Among 13 films that contain lanthanum, a crystal with a density of states near the Fermi level of 0.98 states/eV per atom, within 0.06 states/eV per atom, is sought. Candidates are calculated one after another with PBEsol, using Quantum ESPRESSO. Earlier calculations provide the mean nearest-neighbour distance for every candidate. These values are given in the following table.

| candidate | crystal structure | film | mean nearest-neighbour distance (Å) |
|---|---|---|---|
| LaMnSi(100) | P4/nmm | 6.0 Å | 2.506 |
| LaIr2Si2(100) | P4/nmm | 8.4 Å | 2.530 |
| LaNiSi2(001) | Cmcm | 4.1 Å | 2.466 |
| La2CuAgSi2(11-20) | P-6m2 | 6.4 Å | 2.609 |
| LaAu(110) | CsCl type | 15.8 Å | 3.078 |
| La5Al3Ga2Ge5(110) | – | 8 Å, Ga at the surface | 2.676 |
| La2InNi2(100) | P4/mbm | 3.8 Å | 2.498 |
| LaRh2B2C(100) | I4/mmm | 7.7 Å | 1.899 |
| LaNi2Si(11-20) | R-3m | 8.0 Å | 2.447 |
| SrLa(11-20) | – | 12 Å, Sr at the surface | 3.532 |
| LaY(0001) | – | 12 Å, Y at the surface | 3.425 |
| LaYS2(001) | – | 11 Å, La at the surface | 2.738 |
| KLaNb2O6(100) | I-42m | 11.3 Å | 2.082 |

In earlier results for films that contain lanthanum, the densities of states near the Fermi level and mean nearest-neighbour distances mostly rise together: a larger mean nearest-neighbour distance goes with a higher density of states near the Fermi level. The search draws on this.

The search starts with LaY(0001), for which the calculation gives 1.88 states/eV per atom. Since the value exceeds the target, the next candidate should have a smaller mean nearest-neighbour distance. The calculation for La2CuAgSi2(11-20), whose mean nearest-neighbour distance is 2.609 Å, gives 0.82 states/eV per atom. On a linear estimate from the last two results, the target corresponds to a mean nearest-neighbour distance of about 2.732 Å. The nearest remaining candidate is LaYS2(001), with 2.738 Å. It gives 0.47 states/eV per atom. Against the expected tendency, LaYS2(001) takes the result further from the target. The mean nearest-neighbour distance evidently does not determine the outcome alone, and the search goes on. As the value is too low, a candidate with a larger mean nearest-neighbour distance is selected, namely LaAu(110), with 3.078 Å. Its result is 0.96 states/eV per atom. This satisfies the tolerance, so the crystal is the one sought. The search required four runs in total.